The question was which of 11 crystals that contain indium had a longitudinal speed of sound of 4.50 km/s, within 0.07 km/s. The longitudinal speed of sound was calculated for one candidate at a time with LDA in CP2K.

Below, each candidate is listed with its volume per atom, taken from earlier calculations.

| candidate | volume per atom (Å³) |
|---|---|
| Al2In2As3P (Amm2) | 24.131 |
| ScGa2InO6 (P-3m1) | 11.057 |
| InNiSb (half-Heusler) | 19.292 |
| AlGa2InS6 (R3) | 18.304 |
| AlIn2As3 (P3m1) | 25.773 |
| CuInS2 (P-4m2) | 20.307 |
| AlIn2Bi3 (P3m1) | 34.616 |
| Sc2GaInS6 (Cm) | 20.356 |
| AlGaIn2S6 (R3) | 19.303 |
| AlIn2Sb3 (P3m1) | 31.870 |
| AlGaIn2Sb2As2 (Pmm2) | 27.742 |

For crystals that contain indium, earlier results indicated that the longitudinal speed of sound was mostly lower where the volume per atom was larger. This rule guided the search.

The search began with AlGaIn2S6, which gave 5.58 km/s.

Since the value exceeded the target, the next candidate was Al2In2As3P, with a larger volume per atom of 24.131 Å³. Its result was 5.03 km/s.

Taking a linear estimate through the two latest results, the target corresponded to a volume per atom of about 28.783 Å³. AlGaIn2Sb2As2 came nearest with 27.742 Å³ and gave 4.21 km/s.

From the last two results, a straight line gave a volume per atom of about 26.465 Å³ for the target. AlIn2As3, at 25.773 Å³, was the nearest remaining crystal and gave 4.54 km/s.

As this crystal met the target of 4.50 km/s, it was taken as the result of the search.